For 8 crystals that contain tantalum, an effective electron mass of 0.36 mₑ is sought, within 0.08 mₑ. One candidate at a time is calculated, using rSCAN in Quantum ESPRESSO. A separate method, r2SCAN, was used earlier to relax the structures.

Values of band gap from earlier calculations are available for all candidates. They are shown here.

| candidate | band gap (eV) |
|---|---|
| Na2TaNbS6 (R3) | 1.165 |
| Na2TaNbO6 (Pmm2) | 2.504 |
| KTaO3 (R-3) | 4.625 |
| KTaO3 (cubic perovskite) | 2.261 |
| TaNb2VO10 (Pm) | 1.286 |
| NaTaO3 (R-3) | 4.819 |
| Ba3CaTa2O9 (P6_3/mmc) | 3.914 |
| KNaTa2O6 (R3) | 4.628 |

Earlier results for crystals that contain tantalum show that those with a larger band gap mostly have a larger effective electron mass. This is used to guide the choice.

The first choice is NaTaO3, with a result of 2.24 mₑ. Too high a value is found. Next comes KTaO3 (cubic perovskite), whose band gap is smaller, at 2.261 eV. The result is 0.40 mₑ. The crystal sought has therefore been found.